This search looks for the biaxial strain in the (0001) plane at which the density of AlBiO3 (R3c) equals 8.611 g/cm³ within 0.020 g/cm³. Each run is an r2SCAN calculation in VASP 6.6.1. The available settings are -2.25, -1.5, -0.75 and 0 %. I cannot run the calculation at any other value.

The first run, at −2.25 %, gives 8.822 g/cm³. At this point the result was too high. It is known that stretching a crystal usually lowers its density, so the next run used −0.75 % and gave 8.610 g/cm³. That is within the tolerance, so the search stops here. If I interpolate between the runs, exactly 8.611 g/cm³ corresponds to roughly −0.757 %.